At which biaxial strain in the (001) plane does the minimum direct gap of GaIn3P4 (Amm2) reach 0.782 eV, within 0.010 eV? Calculations with r2SCAN in VASP answer the question. Calculations are available only at 0, +0.75, +1.5 and +2.25 %.

The calculation at +1.5 %, the first in the series, gives 0.859 eV. Too high so far. A second run at +2.25 % is needed to see which way to go, and it gives 0.776 eV. Since the value is now within the tolerance, no further runs are needed. The search took two runs in all.